We want to find, among 13 crystals of space group R-3m that contain molybdenum, a crystal whose formation energy is -0.218 eV/atom, allowing 0.040 eV/atom. The formation energy is calculated for one candidate after another with r2SCAN in GPAW.

The following table lists the volume per atom for each candidate, taken from earlier calculations.

```
candidate   volume per atom (Å³)
TiAl3Co3Mo                 13.52
CuMo                       13.94
WMoC2                      10.39
NbMo                       17.21
Nb2MoB6                     9.08
TaMo3                      16.19
WMo                        16.25
VMoC2                       9.68
TiMo                       16.19
TiMoC2                     10.18
NbMo2B6                     8.93
TaMoSi2                    16.25
NbMoSi2                    16.23
```

In earlier results for crystals of space group R-3m that contain molybdenum, the volume per atom and the formation energy mostly rise together: a larger volume per atom tends to come with a higher formation energy. This informs which candidate we take.

Our first choice is TaMo3. The result is -0.097 eV/atom.

Since the value is too high, we pick a candidate with a smaller volume per atom. That is CuMo, at 13.94 Å³, which yields 0.371 eV/atom.

With CuMo, the value went the wrong way despite the rule of thumb. Evidently the volume per atom is not the only factor, and the search goes on. We are above the target, so we move to a smaller volume per atom and take Nb2MoB6 (9.08 Å³). The result is -0.592 eV/atom.

From a linear estimate based on the last two results, the target lies at a volume per atom of about 10.97 Å³. The nearest remaining candidate, WMoC2 with 10.39 Å³, gives 0.168 eV/atom.

Treating the last two results as lying on a straight line, we expect the target near a volume per atom of 9.72 Å³. We take VMoC2, whose volume per atom of 9.68 Å³ is closest, and get -0.241 eV/atom.

This is the crystal we were looking for, and the search ends here.